**Matching a target ionisation energy within a set of films that contain aluminium**

In this exercise, we search 13 films that contain aluminium for one with an ionisation energy of 6.99 eV, to within 0.07 eV. Each candidate is calculated separately with PBE in VASP. Before these calculations, all structures were relaxed with PBEsol.

The following table shows the band gap for all candidates, known from earlier calculations.

| candidate | crystal structure | film | band gap (eV) |
|---|---|---|---|
| Al4GeO8(001) | C2/m | 22.7 Å | 2.10 |
| Al5As2P3(100) | Imm2 | 3.9 Å | 2.12 |
| Al2Ga2InSb5(11-20) | R3m | 4.4 Å | 1.18 |
| GaAlAs2(11-20) | R3m | 10.1 Å | 0.75 |
| Al2O3(100) | C2/m | 5.7 Å | 4.25 |
| YAlO3(11-20) | R-3c | 10.5 Å | 4.13 |
| AlInSe3(11-20) | R3c | 13.3 Å | 0.89 |
| Li2AlGaO4(010) | C2/m | 7.1 Å | 2.67 |
| Al2GaInO6(10-10) | P-3m1 | 8.2 Å | 1.72 |
| Al2B3AsN6(11-20) | – | 8 Å, As at the surface | 2.62 |
| Al6SbAs2P3(100) | C2 | 12.0 Å | 0.86 |
| AlInP2(11-20) | P3m1 | 6.0 Å | 1.14 |
| AlSb(110) | zinc blende | 13.1 Å | 0.62 |

For films that contain aluminium, a larger band gap mostly goes with a higher ionisation energy, according to earlier results. This helps us decide which candidate to try. We start with Al2GaInO6(10-10). Its ionisation energy is 6.02 eV. That is too low, so the next candidate should have a larger band gap: YAlO3(11-20), with 4.13 eV. It gives 6.53 eV. Since we are below the target, we move to a larger band gap and try Al2O3(100), with a band gap of 4.25 eV. This gives 6.98 eV. We have found it: Al2O3(100), with 6.98 eV, after three runs.